**The electron affinity of films that contain phosphorus and selection of a candidate with the target value**

Among 11 films that contain phosphorus, the one with an electron affinity of 4.852 eV, within 0.040 eV, was sought. The electron affinity was calculated for one candidate at a time at the MS2 level with GPAW 26.7.0. Prior to these calculations, all structures were relaxed at the PBE level.

Below, the band gap known from earlier calculations is tabulated for each of the candidates.

| candidate | crystal structure | film | band gap (eV) |
|---|---|---|---|
| Al2GaAs2P(010) | Cm | 8.0 Å | 1.5 |
| AlGa2P3(010) | Imm2 | 5.8 Å | 0.6 |
| Ga2AsP(100) | Pmn2_1 | 7.9 Å | 1.8 |
| Al2GaP3(11-20) | P3m1 | 3.9 Å | 2.5 |
| Ga2SbP(110) | Pmn2_1 | 10.7 Å | 1.1 |
| Ga3SbAsP(11-20) | P3m1 | 6.2 Å | 0.4 |
| AlB2P3(11-20) | P3m1 | 8.5 Å | 0.8 |
| AlGaPN(11-20) | R3m | 7.1 Å | 1.3 |
| AlP(10-10) | wurtzite | 10.1 Å | 2.2 |
| Ga4As3P(010) | Cm | 6.0 Å | 0.5 |
| AlGaInP3(010) | Cm | 6.0 Å | 0.9 |

Candidates were selected with the help of earlier results for films that contain phosphorus, which show that a larger band gap mostly coincides with a smaller electron affinity.

The search was started with AlB2P3(11-20), giving 4.649 eV.

The value being below the target, the next candidate was Ga4As3P(010), which has a smaller band gap (0.5 eV). It gave 4.824 eV.

Since this result lies within the tolerance, the search was concluded with this crystal.